Problem: which of 8 crystals of space group P6_3mc has a minimum direct gap of 3.7 eV, within 0.2 eV? I calculate the minimum direct gap with rSCAN in VASP, one candidate at a time. The structures used here had already been relaxed with PBEsol. The mean atomic mass of each candidate is already known and listed below.

| candidate | mean atomic mass (u) |
|---|---|
| SiGeO4 | 27 |
| Mg2Ni3O8 | 27 |
| Mg2Pt3O8 | 59 |
| GaInN2 | 53 |
| SiCO4 | 17 |
| Mg2Pd3O8 | 38 |
| SnSiO4 | 35 |
| Al2GaN3 | 28 |

Earlier results for crystals of space group P6_3mc show that those with a higher mean atomic mass mostly have a smaller minimum direct gap. I use this to choose the next candidate. My first choice is GaInN2, which gives 0.6 eV. To bring the value up I need a lower mean atomic mass, so I calculate SnSiO4 (35 u) and find 3.6 eV. That matches the target of 3.7 eV within the tolerance, so I stop here.